Searching crystals of space group Imm2 for a target Debye temperature

Target: a Debye temperature of 258 K, within 3 K. Candidates: 12 crystals of space group Imm2. Method: Stillinger-Weber in LAMMPS, one crystal per run. For each candidate the mean atomic mass is known in advance. The values are as follows.

| candidate | mean atomic mass (u) |
|---|---|
| ZnHg2S3 | 93.79 |
| ZnCd2Hg2Se5 | 108.62 |
| Hg7SeS6 | 119.68 |
| CdHg2Te3 | 149.40 |
| Zn2HgTe3 | 119.02 |
| ZnCdHgTe3 | 126.86 |
| ZnCdHgSe3 | 102.55 |
| Cd3Te2Se | 111.90 |
| Zn4CdTeSe4 | 81.74 |
| Cd4HgTe5 | 128.82 |
| CdHg2S3 | 101.63 |
| CdHg2Se3 | 125.08 |

Among crystals of space group Imm2, a higher mean atomic mass has mostly gone with a lower Debye temperature in earlier results, and this guides which candidate to try next. Run 1: ZnHg2S3, giving 207 K. That is below the target, so the next candidate should have a lower mean atomic mass: Zn4CdTeSe4, whose mean atomic mass is 81.74 u. It gives 258 K. That meets the requirement, and this crystal is the one the search was after. The search took two runs.